A search among films with (100) faces for a chosen band gap

I sought, among 9 films with (100) faces, a crystal with a band gap of 2.7 eV within 0.1 eV. The band gap was computed with r2SCAN in the unnamed code, one candidate at a time. For each candidate I already have the mean nearest-neighbour distance from previous calculations, which the following table lists.

```
candidate,crystal structure,film,mean nearest-neighbour distance (Å)
Sr2HfSnO6(100),I4/m,5.8 Å,2.081
Al4Cu3(100),C2/m,17.4 Å,2.564
Ga2In7Ru3(100),–,"10 Å, Ga at the surface",2.606
CdSn2O3(100),C2/m,13.7 Å,2.131
Sc5AlN6(100),C2/m,6.6 Å,2.132
TiSi(100),Pnma,9.8 Å,2.451
LaTaSiGeO8(100),I-4m2,6.9 Å,1.774
TiTa2Si2(100),P4/mbm,9.9 Å,2.514
ZrTi2O(100),Cmmm,9.3 Å,2.133
```

Among films with (100) faces, a larger mean nearest-neighbour distance has mostly gone together with a smaller band gap in earlier results, and I let this guide my choice.

I began with Ga2In7Ru3(100), for which the band gap comes out as 0.0 eV. Since the value falls short of the target, the next candidate should have a smaller mean nearest-neighbour distance. I chose Sr2HfSnO6(100) (2.081 Å) and obtained 3.6 eV. The straight line through the previous two points meets the target at a mean nearest-neighbour distance near 2.212 Å. I chose ZrTi2O(100), at 2.133 Å, as the nearest remaining candidate and found 0.0 eV. From the last two results, a linear estimate gives a mean nearest-neighbour distance of about 2.094 Å for the target. The candidate left with the closest mean nearest-neighbour distance is CdSn2O3(100) (2.131 Å), and it gives 1.4 eV. The search therefore ends without a match. Taken together with the rule I followed in choosing candidates, the results so far place the wanted crystal at a mean nearest-neighbour distance between 2.081 Å and 2.131 Å, yet none of the candidates I have not tried falls in that interval. The nearest result came from Sr2HfSnO6(100), at 3.6 eV.